**Choice of thickness of a film with (100) faces for a target mean nearest-neighbour distance of KC (Immm)**

The aim is to find the thickness of a film with (100) faces at which the mean nearest-neighbour distance of KC (Immm) reaches 2.0897 Å, within 0.0010 Å. Calculations with PBEsol in GPAW are used. Calculations are available only at 4.7, 7, 9.3 and 11.7 Å.

A first run at 7 Å gives 2.0872 Å. Too low, and the direction is not yet known. A probe at 9.3 Å gives 2.0898 Å. With the target of 2.0897 Å met within tolerance, no further run is needed. The search took two runs.